Calculations with HSEsol+SOC, run in the unnamed plane-wave code, are used here to find the share of Ru replaced by Ir that brings the lattice parameter a of Ru (hcp) to 2.6848 Å within 0.0020 Å. Here the choice is restricted: a run can be set up at 0, 25, 50, 75 and 100 %, but nowhere else.

The first run, at 0 %, gives 2.6706 Å. A shortfall at the very edge of the range tells us where not to look. The search therefore continues on the one remaining side with 25 %, which returns 2.6759 Å. Drawing a straight line through the last two results points to roughly 67 %. The closest setting on offer, 75 %, yields 2.6943 Å. By a linear estimate from the last two runs, the target lies near 49 %. The run at 50 %, the nearest setting available, gives 2.6852 Å. This lands close enough to the target of 2.6848 Å, and the search stops there.